For Ga3InSe4 (Cm), the biaxial strain in the (100) plane that gives a volume per atom of 26.35 Å³, within 0.06 Å³, is sought with r2SCAN+D3(BJ) calculations in VASP 6.6.1. Only the settings -1.6, -0.8, 0, +0.8 and +1.6 % are available for runs.

Starting at 0 % gives 25.75 Å³. So far the result is too low, and stretching a crystal usually gives it more volume. The search therefore moves to +1.6 %: 26.32 Å³. The result lies within tolerance, and the search is complete after two runs.